Among 9 crystals of space group Immm that contain sulfur, we look for a band gap of 2.062 eV within 0.070 eV, running HSE06 calculations in VASP for one candidate at a time. The table shows the formation energy of every candidate, taken from earlier calculations.

<table>
<tr><th>candidate</th><th>formation energy (eV/atom)</th></tr>
<tr><td>MgPb2S3</td><td>-0.822</td></tr>
<tr><td>SrS2</td><td>-1.468</td></tr>
<tr><td>BaS2</td><td>-1.557</td></tr>
<tr><td>Ba3Se2S</td><td>-2.295</td></tr>
<tr><td>Sc2TeS2</td><td>-1.892</td></tr>
<tr><td>Ba2SrS3</td><td>-2.286</td></tr>
<tr><td>MgCd2S3</td><td>-0.909</td></tr>
<tr><td>MgSn2S3</td><td>-0.684</td></tr>
<tr><td>CaS2</td><td>-1.375</td></tr>
</table>

Earlier results for crystals of space group Immm that contain sulfur show that those with a higher formation energy mostly have a smaller band gap, and this guides the choice. First we calculate CaS2 and obtain 1.285 eV. We are below the target and move to a lower formation energy: BaS2, at -1.557 eV/atom, yields 2.101 eV. The result identifies this crystal as the one sought, which completes the search.